We want to find the strain along [001] under uniaxial stress at which SrEuO2 (P2/m) has a volume per atom of 17.132 Å³, give or take 0.020 Å³. The runs use PET-OMat-S in UPET 0.3.1. Calculations are possible at 0, +1.2, +2.4 and +3.6 %, and at no other settings.

At 0 %, the first calculation comes out at 17.025 Å³. Running +1.2 % next gives 17.134 Å³. This setting was chosen because the value was too low and stretching a crystal usually gives it more volume. Since the value is within the tolerance, the workflow stops at this point. For exactly 17.132 Å³, interpolation between the runs gives a setting of roughly +1.18 %.